The task is to find the biaxial strain in the (0001) plane at which NaS (P6_3/mmc) has a volume per atom of 22.99 Å³, to within 0.05 Å³, using calculations with PET-OMat-S in UPET. The calculations in this exercise can only be run at the following settings: 0, +1, +2 and +3 %.

Our first run is at 0 %, and it comes out at 22.60 Å³. Since the value is too low and stretching a crystal usually gives it more volume, there is no need to test settings on the other side. The next run, at +2 %, produces 23.32 Å³.

The linear estimate based on the last two runs is about +1.1 %. Since +1 % is the nearest setting we have, we run there and find 22.96 Å³. At +1 % the result of 22.96 Å³ lies within the tolerance, and after three runs the search is complete.

The table below lists every run described above, in the order in which it was carried out.

| strain (%) | volume per atom (Å³) |
|---|---|
| 0 | 22.60 |
| 2 | 23.32 |
| 1 | 22.96 |